**Using the pressure to reach a target change in volume per atom for H2C3S2 (P2_1/c)**

In this example, the question is at which pressure the change in volume per atom of H2C3S2 (P2_1/c) reaches -8.3 %, within 0.6 %. To answer it, we run calculations with PET-MAD-S 1.6+D3(BJ) in UPET 0.3.1. You cannot pick any value you like here. Runs are possible at 1.5, 3, 4.5 and 6 GPa, and at no other settings.

The first calculation, at 3 GPa, gives -13.2 %.

This value is below the target, and one point alone does not show the direction to move. A second run at 1.5 GPa gives -8.2 %. Here the result matches the target of -8.3 % within the tolerance, and the search ends.